Finding a target density among crystals that contain hydrogen

Which of 11 crystals that contain hydrogen has a density of 1.7 g/cm³, within 0.2 g/cm³? We calculate the density for one candidate at a time, with PBE in the unnamed code.

The known values of the mean atomic mass are these:

```
candidate  structure  mean atomic mass (u)
MgH         P6_3/mmc                  12.7
MoH5            P4mm                  16.8
Cu2H3         P6/mmm                  26.0
Ga2H           Pn-3m                  46.8
MgH        NiAs type                  12.7
Nb2H3          P-3m1                  37.8
Hf3H8         P6/mmm                  49.4
Zn3BH3         P-6m2                  30.0
H3ClO            R3m                  10.9
TiH5          P4/mmm                   8.8
GaH3            Cmmm                  18.2
```

The mean atomic mass helps us here. In earlier results for crystals that contain hydrogen, crystals with a higher mean atomic mass mostly also had a higher density.

First we calculate Ga2H. Its density is 5.2 g/cm³. This lies above the target. So we move to a lower mean atomic mass. Cu2H3 has 26.0 u and gives 4.7 g/cm³. Too high. We need a lower mean atomic mass, so we take H3ClO (10.9 u). It gives 1.3 g/cm³. Too low. We need a higher mean atomic mass, so we take MgH (P6_3/mmc) (12.7 u). It gives 1.7 g/cm³. The result is close enough to 1.7 g/cm³, and the search stops here.